For CoPt3Si8 (Cmmm), the volume per atom depends on strain along [001] under uniaxial stress. The aim is a value of 15.39 Å³, within 0.01 Å³. The calculations are done with PBE in VASP. The settings at which a calculation may be performed are restricted to -1.5, 0, +1.5 and +3 %.

Start at −1.5 %. The result is 15.33 Å³.

So far the result was too low. It is known that stretching a crystal usually gives it more volume. That pointed to +1.5 % as the next setting. The run gave 15.46 Å³.

A straight line through the last two runs reaches the target at about −0.1 %. The nearest available setting is 0 %. It gives 15.39 Å³.

The value is close enough to the target. No further runs are needed.